# Searching crystals that contain lead for a wanted formation energy

To find which of 13 crystals that contain lead comes within 0.100 eV/atom of a formation energy of -1.417 eV/atom, I ran MACE-MPA-0 in MACE for one candidate at a time. For each candidate, the mean nearest-neighbour distance is known from previous calculations:

<table>
<tr><th>candidate</th><th>structure</th><th>mean nearest-neighbour distance (Å)</th></tr>
<tr><td>CdPtPb</td><td>half-Heusler</td><td>2.87</td></tr>
<tr><td>GeSnPb2</td><td>P-4m2</td><td>2.81</td></tr>
<tr><td>GePb3Te2S2</td><td>P4/mmm</td><td>3.04</td></tr>
<tr><td>Sc2SnPbO6</td><td>R-3</td><td>2.12</td></tr>
<tr><td>InAgPb2</td><td>P-6m2</td><td>2.98</td></tr>
<tr><td>Ti2SnPbO6</td><td>P4mm</td><td>1.98</td></tr>
<tr><td>Mg5PbTe5Se</td><td>P3m1</td><td>2.79</td></tr>
<tr><td>FeGePb</td><td>Pbcm</td><td>2.67</td></tr>
<tr><td>CaHf2PbO6</td><td>Pmm2</td><td>2.13</td></tr>
<tr><td>SnPbBi2O6</td><td>R-3</td><td>2.20</td></tr>
<tr><td>LiPbIO</td><td>C2/m</td><td>2.20</td></tr>
<tr><td>Ba2SrTi4PbO12</td><td>Cm</td><td>2.04</td></tr>
<tr><td>Zn3PbS4</td><td>R3m</td><td>2.42</td></tr>
</table>

Earlier results for crystals that contain lead show that those with a larger mean nearest-neighbour distance mostly have a higher formation energy. I used this to choose the candidates.

For InAgPb2, the first candidate, the result is 0.093 eV/atom. That is too high, so the next candidate has a smaller mean nearest-neighbour distance: FeGePb, at 2.67 Å. It gives 0.201 eV/atom. Contrary to expectation from mean nearest-neighbour distance, the result for FeGePb lies further from the target. The search continues with another candidate. Since the value is too high, the next choice is CaHf2PbO6, whose mean nearest-neighbour distance is smaller at 2.13 Å. The result is -3.092 eV/atom. The last two results give a linear estimate of about 2.40 Å for the mean nearest-neighbour distance. Among the remaining candidates, Zn3PbS4 is nearest at 2.42 Å. It gives -0.657 eV/atom. Above the target. SnPbBi2O6 has a smaller mean nearest-neighbour distance, 2.20 Å, and gives -1.431 eV/atom. This is the crystal I was looking for, so the search ends here.